### Data on RuSi (CsCl type): thickness of a film with (110) faces and the resulting density of states near the Fermi level

This section records a search for the thickness of a film with (110) faces that brings the density of states near the Fermi level of RuSi (CsCl type) to 0.42 states/eV per atom, with a tolerance of 0.02 states/eV per atom. All runs use revPBE in GPAW. Each structure had first been relaxed with PBEsol. Calculations are available only at the following settings: 4.1, 6.2, 8.2 and 10.3 Å.

The first run, at 4.1 Å, gives 0.74 states/eV per atom. With the first value too high at an end of the available range, all remaining settings lie on one side of it. Next comes 6.2 Å, at which the result is 0.51 states/eV per atom. Continuing in the same direction, the next run is made at 8.2 Å, and gives 0.43 states/eV per atom. As this falls within the tolerance, the search is complete.